## Dependence of the minimum direct gap of K2TaNbO6 (P4/mmm) on strain along [001] under uniaxial stress

Question: at which strain along [001] under uniaxial stress does the minimum direct gap of K2TaNbO6 (P4/mmm) reach 1.82 eV, within 0.01 eV? The answer is obtained from PBEsol calculations in VASP. Structures: relaxed with PBE prior to the calculations reported here. Calculations are available only at -2.4, -1.2, 0, +1.2 and +2.4 %.

The first run, at 0 %, gives 1.87 eV. The value exceeds the target. One run does not show which way to go, so the next is at +1.2 %, giving 1.84 eV. By a linear estimate from the two latest runs, the target lies at about +2.0 %. The run is made at +2.4 %, the nearest possible setting, and gives 1.82 eV. This satisfies the tolerance for the target value 1.82 eV, and the search ends after three runs.